### Control of the density of MgGeN2 (P3m1) by way of the strain along [0001] under uniaxial stress

This search looks for the strain along [0001] under uniaxial stress at which the density of MgGeN2 (P3m1) equals 4.158 g/cm³, with a tolerance of 0.004 g/cm³. The calculations are done with PET-OMat-S in UPET 0.3.1. Results can be obtained at -1.6, -0.8, 0, +0.8 and +1.6 %, but not at intermediate settings.

The search begins at 0 %, which gives 4.206 g/cm³.

The current result is too high, and stretching a crystal usually lowers its density. This points to +0.8 % as the next setting. The run there gives 4.183 g/cm³.

The last two runs, joined by a straight line, meet the target near +1.67 %. Of the available settings, +1.6 % is closest. It gives 4.161 g/cm³.

This is within the tolerance, and the search ends.